# Electronic permittivity among crystals that contain lithium

The target is an electronic permittivity of 5.83, within 0.20, among 14 crystals that contain lithium. Each candidate is calculated in turn with LDA, using VASP 6.6.1. Below, the minimum direct gap of each candidate is given as found in earlier calculations.

| candidate | structure | minimum direct gap (eV) |
|---|---|---|
| Li2ZrMoO6 | R-3 | 2.4 |
| Li2MoSnO6 | R-3 | 2.8 |
| LiF | zinc blende | 7.9 |
| Li2ICl | R-3m | 3.1 |
| Li2SeO3 | Cc | 3.9 |
| LiICl2 | R-3m | 1.9 |
| LiNbO3 | R3c | 3.5 |
| LiF | rock salt | 9.7 |
| LiBiF4 | R-3m | 4.2 |
| Li2CN2 | I4/mmm | 3.4 |
| NaLi3S2 | Fd-3m | 3.2 |
| LiScO2 | P6_3/mmc | 3.8 |
| NaLi2As | Heusler | 1.8 |
| LiSi2N3 | Cmc2_1 | 5.5 |

Within crystals that contain lithium, earlier results link a larger minimum direct gap to a lower electronic permittivity in most cases, which guides the choice of candidates.

1. Starting with NaLi2As gives 7.76.
2. Since the result exceeds the target, LiBiF4 follows, its minimum direct gap being larger at 4.2 eV. The result is 3.04.
3. A straight line through the last two results puts the target at a minimum direct gap of about 2.8 eV. Of the remaining candidates, Li2MoSnO6 comes nearest (2.8 eV) and gives 5.69.

With this result, the crystal sought has been found, and the search stops after three runs.